## Selection of crystals of space group P-31m by band gap

Among 12 crystals of space group P-31m, a crystal with a band gap of 7.06 eV within 0.30 eV is sought. The band gap is obtained for one candidate after another from PBE calculations in GPAW. Prior to these calculations, all structures were relaxed with PBEsol. Each candidate is listed below together with its known mean atomic mass.

| candidate | mean atomic mass (u) |
|---|---|
| Li2MnF6 | 20.31 |
| Ta2N | 125.30 |
| PdAs2O6 | 39.14 |
| SrSb2O6 | 47.46 |
| PbAs2O6 | 50.34 |
| ScGa2In3Cu6O12 | 45.92 |
| Nb2N | 66.61 |
| Li2ZrF6 | 24.34 |
| Sc2GaIn3Cu6O12 | 44.89 |
| AuPdSn2 | 135.20 |
| Li2HfF6 | 34.04 |
| PtAs2O6 | 48.99 |

Within crystals of space group P-31m, earlier results show a smaller band gap for most of those with a higher mean atomic mass. This serves as a guide in choosing among the candidates.

The first candidate is ScGa2In3Cu6O12, whose band gap comes out as 0.68 eV.

With the result too low, a candidate with a lower mean atomic mass is selected, namely Li2ZrF6 at 24.34 u. It yields 6.87 eV.

This crystal meets the target of 7.06 eV within the tolerance and is the one sought.